Here the question is which of 8 crystals of two elements reaches a transverse speed of sound of 3.835 km/s, give or take 0.050 km/s. The transverse speed of sound is computed for one candidate at a time, with PET-OMat-S in UPET.

From earlier calculations we already know the mean nearest-neighbour distance of every candidate, as the following table shows.

```
candidate         mean nearest-neighbour distance (Å)
Ni7Sb (Fm-3m)                                  2.5577
CoRh (P4/mmm)                                  2.5795
Nb5S4 (I4/m)                                   2.5390
CoIr (P4/mmm)                                  2.5947
Si3P4 (P31c)                                   2.2507
CaLi2 (P6_3/mmc)                               3.2517
HgP2 (P4_32_12)                                2.3027
SrSi2 (P4_132)                                 2.6911
```

Earlier results for crystals of two elements show that those with a larger mean nearest-neighbour distance mostly have a lower transverse speed of sound, and we use this to guide the choice.

Starting with HgP2, we obtain 2.150 km/s. The result is too low. Going to a smaller mean nearest-neighbour distance leads us to Si3P4 (mean nearest-neighbour distance 2.2507 Å), with a result of 3.820 km/s. This crystal therefore meets the target of 3.835 km/s, and the search is complete.